### Screening crystals of space group Imm2 that contain phosphorus for a wanted band gap

Out of 14 crystals of space group Imm2 that contain phosphorus, we want the one with a band gap of 1.41 eV within 0.06 eV. The band gap comes from PBEsol calculations in GPAW, done candidate by candidate. We did not relax the structures again here. They come from an earlier relaxation with PBE.

Each candidate's mean atomic mass is known in advance and given below.

```
candidate    mean atomic mass (u)
AlGa4P5                     46.07
Ga5SbP4                     59.43
Al2GaAs2P                   50.75
Al2InAs2P                   58.27
Al2GaAsP2                   43.43
Zn3Ge3P4F4                  43.85
TaNbAsP                     94.94
In3SbAsP                    95.35
Al2GaP3                     36.10
Ga3Sb2P                     80.61
Ga4InP5                     54.86
Al3Ga2As3P2                 50.71
Zn3Ge3P4Cl4                 48.55
AlGa2As2P                   57.87
```

For crystals of space group Imm2 that contain phosphorus, earlier results show a band gap that is mostly smaller where the mean atomic mass is higher. We let this guide which candidate to try.

First up is Al2GaP3, with a result of 1.51 eV.

Above target, so we go to Zn3Ge3P4F4, whose mean atomic mass is higher at 43.85 u. Result: 0.00 eV.

The linear estimate says a mean atomic mass of about 36.61 u. We pick Al2GaAsP2, whose mean atomic mass of 43.43 u is the closest available, and obtain 1.37 eV.

The result lies within the tolerance, so this crystal is the one we wanted.